Goal: the strain along [110] under uniaxial stress at which LiH (rock salt) has a uniaxial stress of 2.46 GPa, within 0.30 GPa. Calculations with MACE-MPA-0 in MACE. Only -3, -1.5, +1.5 and +3 % are available as settings.

The first setting, −1.5 %, gives −1.58 GPa.

So far the value is too low. It is known that more stretching needs more tensile stress, so the next run uses +3 % and gives 2.58 GPa. The target of 2.46 GPa is met within tolerance, so the search stops here.